### Tuning the density of Zr2TeSO2 (P2_1) by share of Zr replaced by Hf

The question addressed is which share of Zr replaced by Hf gives Zr2TeSO2 (P2_1) a density of 6.812 g/cm³ to within 0.100 g/cm³. The answer comes from a series of MACE-MPA-0 calculations in MACE 0.3.16. Calculations are limited to a fixed set of settings, namely 0, 25, 50, 75 and 100 %.

The first run, at 75 %, gives 8.331 g/cm³. The value lies above the target. Since one run alone does not reveal the direction, a second run is made at 25 %, which gives 6.872 g/cm³. The value is close enough to the target, and the workflow ends the search at this point.